We search for the biaxial strain in the (0001) plane at which the in-plane stress of Te (P3_121) reaches -0.99 GPa within 0.09 GPa, computing each run with PBE+D3(BJ) in Quantum ESPRESSO 7.5. Runs are possible only at -2, -1, +1 and +2 %, and the search therefore stays within this set.

At +1 %, the first calculation yields 0.41 GPa. The current value is too high. Since more stretching needs more tensile stress, the search moves to -2 %, which gives -0.99 GPa. That meets the tolerance, so no further run is needed.